**The strain along a shortest lattice vector under uniaxial stress at which ZrHfSe4 (single layer) reaches the wanted maximum zone-centre phonon frequency without LO shift**

We looked for the strain along a shortest lattice vector under uniaxial stress that brings the maximum zone-centre phonon frequency without LO shift of ZrHfSe4 (single layer) to 238.7 cm⁻¹, with a tolerance of 0.4 cm⁻¹, using PET-MAD-S 1.6 in UPET 0.3.1. Only the settings 0, +1, +2 and +3 % were possible for the runs.

The run at +1 % comes out at 241.6 cm⁻¹. The result is too high. With only one point the direction is unclear, so we checked +3 % as well: 235.8 cm⁻¹.

Drawing a straight line through the last two results puts the target near +2.0 %, so we ran the closest available setting, +2 %, and got 238.6 cm⁻¹. This is close enough to 238.7 cm⁻¹, and we are done after three runs.